For ZrCu (Cm), the biaxial strain in the (100) plane is varied until the mean nearest-neighbour distance reaches 2.6418 Å within 0.0030 Å. Each run is a PBE calculation in VASP 6.6.1. At present, the runs are limited to -2, -1, 0, +1 and +2 %.

At 0 %, the starting run gives 2.6562 Å. So far the result is too high, and stretching a crystal usually moves its atoms apart. This points to -2 % as the next setting. It gives 2.6256 Å. By a linear estimate from the last two runs, the target lies at about -0.9 %. Running at -1 %, the nearest available setting, gives 2.6399 Å. Since this lies within the tolerance of the target, no further runs are needed.